Sought: the strain along [11-20] under uniaxial stress that gives HgSnSe3 (P3m1) a mean nearest-neighbour distance of 2.7163 Å, within 0.0020 Å. All runs were made with PBE+D3(BJ) in VASP 6.6.1. No settings other than 0, +1.2, +2.4 and +3.6 % were considered in the calculations.

The first run, at 0 %, gives 2.7308 Å.

A value that was too high was obtained in the first run, which used one of the two extreme settings. The remaining candidates all lay on one side, and +1.2 % was taken next. The result was 2.7229 Å.

A linear estimate through the last two results gives about +2.2 %. The closest available setting, +2.4 %, is used next and yields 2.7124 Å.

The closest result, 2.7124 Å, was obtained with +2.4 %, but it lies outside the tolerance, as does the result for the other neighbouring setting. Of the two settings, +1.2 % and +2.4 %, neither reaches 2.7163 Å, which lies between their results. Linear interpolation gives about +2.0 %.